Setting the volume per atom of Si (I4/mmm): a search over share of Si replaced by Sn

The question is which share of Si replaced by Sn brings the volume per atom of Si (I4/mmm) to 22.9 Å³, within 0.8 Å³. Calculations with PBEsol in CP2K answer it. The available settings are limited to 0, 25, 50, 75 and 100 %.

Run 1 at 100 % yields 39.1 Å³. Run one sat at the edge of the available settings and came out too high. With one side left to search, 75 % is next. Result: 34.1 Å³. A straight line through the last two runs reaches the target at about 19 %. The nearest available setting, 25 %, gives 25.2 Å³. Not far enough yet. Continuing in the same direction to 0 %: 21.4 Å³. The search ends without a match. Settings 0 % and 25 % are adjacent and bracket the target of 22.9 Å³. Neither result is within tolerance. Closest: 0 %, with 21.4 Å³. A straight line between them gives about 10 %.